This search covers 11 crystals that contain oxygen. The target is a minimum direct gap of 2.31 eV, within 0.10 eV. MN15-L calculations in VASP are run for one candidate at a time. Structural relaxation was done separately, using r2SCAN. For every candidate, the mean atomic mass is known in advance. It is listed below.

```
candidate            mean atomic mass (u)
La4TeSO4 (Cmmm)                      77.9
BaGe2PbO6 (Fm-3m)                    58.6
Ba2ScTaO6 (Fm-3m)                    59.7
MgSO4 (Cmcm)                         20.1
Ba2Bi2O5 (P2_1/c)                    85.8
Ba2LaTaO6 (Fm-3m)                    69.1
LaAlO3 (R-3c)                        42.8
ZnSnO3 (R3c)                         46.4
Ta2PbBi2O9 (I4/mmm)                  80.8
ZrHfO4 (Pc)                          55.6
NaNbO3 (R-3)                         32.8
```

Among crystals that contain oxygen, a higher mean atomic mass mostly goes with a smaller minimum direct gap. The search uses this rule to choose the next candidate.

1. We start with Ba2LaTaO6. The calculation gives 4.21 eV.
2. Too high, so we move to a higher mean atomic mass. The candidate is Ba2Bi2O5, at 85.8 u. The calculation yields 2.36 eV.

This is the crystal that was looked for. No further candidates need to be checked.